Search among crystals that contain zinc for a given effective electron mass

With LDA in CP2K, 11 crystals that contain zinc are calculated one at a time until an effective electron mass within 0.02 mₑ of 0.54 mₑ is found.

Earlier calculations give the following values of band gap for the candidates.

```
candidate           band gap (eV)
MgZnO2 (Pmc2_1)              1.95
ZnGa2Se4 (I-4)               1.38
ZnSiO3 (R32)                 3.44
V2Zn2O7 (C2/m)               1.80
ZnSe (P6_422)                0.63
Zn4Te3Se (P4mm)              0.59
ZnGa2SiAs4 (I-42m)           0.81
ZnS (P6_3mc)                 2.09
Mg3ZnF8 (Pmmm)               5.11
Zn6Te3SeS2 (P-4m2)           0.88
TiZnCdSnO6 (R3)              2.42
```

Within crystals that contain zinc, the band gap and the effective electron mass have so far tended to rise together, those with a larger band gap mostly having a larger effective electron mass. This informs the selection.

The search starts with MgZnO2, which gives 0.26 mₑ. The result falls short of the target. The next candidate therefore has a larger band gap: ZnSiO3 (3.44 eV), which gives 0.34 mₑ. This is too low, so a crystal with a larger band gap is taken next: Mg3ZnF8, with 5.11 eV. It gives 0.53 mₑ. This is the crystal that was sought, and the search ends.